## Screening crystals that contain antimony for a target maximum zone-centre phonon frequency without LO shift

We go through 12 crystals that contain antimony one at a time, computing the maximum zone-centre phonon frequency without LO shift with PET-OMAD-S+D3(BJ) in UPET 0.3.1, until one lands within 7.00 cm⁻¹ of 382.98 cm⁻¹. The table below gives the mean atomic mass, known in advance, for each candidate.

```
candidate          mean atomic mass (u)
BiSbTe2S (R3m)                      124
AlGa3SbAs3 (Amm2)                    73
Ga7Sb2As5 (R3m)                      79
GaInSbP (P3m1)                       84
In7Sb2As5 (R3m)                     102
Ga5SbAs4 (Cm)                        77
Al7Sb2As5 (R3m)                      58
Al6SbAsP4 (Cm)                       40
In3SbAsP (Imm2)                      95
Sb2TeSe2 (R-3m)                     106
GaAlSb2 (P-4m2)                      85
Ga2InSb3 (I-4m2)                    103
```

Earlier results for crystals that contain antimony show that those with a higher mean atomic mass mostly have a lower maximum zone-centre phonon frequency without LO shift. This guides the choice of candidates. Starting candidate Al6SbAsP4. Result: 448.35 cm⁻¹. Above target, so a higher mean atomic mass is next: Al7Sb2As5 (58 u) gives 381.16 cm⁻¹. That settles it. This crystal is the one sought, found after two runs.